## Selecting among crystals of space group P4mm by their maximum zone-centre phonon frequency without LO shift

Among 9 crystals of space group P4mm, we look for one with a maximum zone-centre phonon frequency without LO shift of 820.86 cm⁻¹, within 20.00 cm⁻¹, calculating the maximum zone-centre phonon frequency without LO shift with PBEsol in VASP 6.6.1 for one candidate at a time. The following table collects the volume per atom for each candidate, as obtained in earlier calculations.

| candidate | volume per atom (Å³) |
|---|---|
| Ti2CuRu | 14.06 |
| MnAl2Mo3 | 14.27 |
| Mg2HfTiO6 | 12.82 |
| BaCaTi2O6 | 12.09 |
| GaInSbP | 23.76 |
| Al3CuPtRh | 13.48 |
| SnPbO3 | 13.75 |
| CaZrPb2O6 | 14.79 |
| CaTaNO2 | 13.06 |

Among crystals of space group P4mm, a larger volume per atom has mostly gone together with a lower maximum zone-centre phonon frequency without LO shift in earlier results. This trend guides which candidate we try next.

Calculating CaZrPb2O6 first, we find a maximum zone-centre phonon frequency without LO shift of 712.84 cm⁻¹.

The result falls short of the target, which points to a smaller volume per atom. We therefore take Al3CuPtRh (13.48 Å³) and obtain 353.07 cm⁻¹.

Al3CuPtRh does not follow the rule of thumb: its result lies further from the target, so the volume per atom is not the whole story. The search continues. Being below the target, this calls for a candidate with a smaller volume per atom. BaCaTi2O6, at 12.09 Å³, gives 804.66 cm⁻¹.

That result lies within the tolerance, which makes this crystal the one sought. The search took three runs in total.